**Search for a given substitution energy among tin-doped crystals**

Among 9 tin-doped crystals, one with a substitution energy of 0.937 eV, within 0.030 eV, was sought. Candidates were calculated one after another with SevenNet-0, using SevenNet. Below, each candidate is listed with its change in volume per atom, taken from earlier calculations.

```
candidate	crystal structure	defect	change in volume (%)
TiTaAl6	P4/mmm	Sn-doped, cell of 32 atoms	1.8
BPO4	I-4	Sn-doped, cell of 30 atoms	7.4
Ga2Te5	I4/m	Sn-doped, cell of 28 atoms	1.3
MoSiGe	I4mm	Sn-doped, cell of 27 atoms	1.5
Ga2SeS2	I4_1md	Sn-doped, cell of 30 atoms	1.6
Al5SbAs4	I-4	Sn-doped, cell of 40 atoms	-0.1
InAlSb2	I-42d	Sn-doped, cell of 32 atoms	0.0
Sc3In	Cu3Au type	Sn-doped, cell of 32 atoms	-0.1
TiAl3	Cu3Au type	Sn-doped, cell of 32 atoms	1.4
```

The search was guided by a trend seen earlier for tin-doped crystals: where the change in volume per atom was larger, the substitution energy was mostly higher as well.

The calculation for Sn-doped Sc3In, the starting candidate, gave −0.636 eV. A candidate with a larger change in volume per atom was needed because the result was too low. Sn-doped TiTaAl6, with 1.8 %, gave 1.101 eV. A linear estimate from the last two results placed the target near a change in volume per atom of 1.6 %. The closest candidate left was Sn-doped Ga2SeS2, with 1.6 %, which gave 0.896 eV. The search stopped at this point. Its guiding rule, applied to the results obtained so far, pointed to a change in volume per atom between 1.6 % and 1.8 %. No untried candidate had a change in volume per atom in that interval. The nearest value found was 0.896 eV, for Sn-doped Ga2SeS2.